Search among crystals that contain rubidium for a given band gap

This entry records a search among 9 crystals that contain rubidium for one with a band gap of 7.152 eV, to within 0.200 eV. Candidates are calculated one after another using LDA in VASP 6.6.1. Structural relaxation was carried out separately, with r2SCAN, before the present calculations.

As a guide, the mean atomic mass of each candidate is tabulated below.

```
candidate    structure  mean atomic mass (u)
RbK2Cl3           Immm                 45.00
RbIn6Ag4         P-6m2                109.62
RbPF6              R-3                 28.80
Rb4SiO4            P-1                 48.22
RbCl         rock salt                 60.46
CsRbZrCl6        F-43m                 58.03
Rb2SnBr6         Fm-3m                 85.45
CsRbPdBr5Cl       Imm2                 84.42
CsRbPdBr5F        Imm2                 82.59
```

Among crystals that contain rubidium, a higher mean atomic mass has in earlier results mostly gone with a smaller band gap, and the selection is made accordingly. The first calculation, for RbK2Cl3, yielded 4.642 eV. The value lies below the target. The next calculation was for RbPF6, which has a lower mean atomic mass (28.80 u), and the result was 7.263 eV. This identifies the crystal in question, and no further candidates were examined.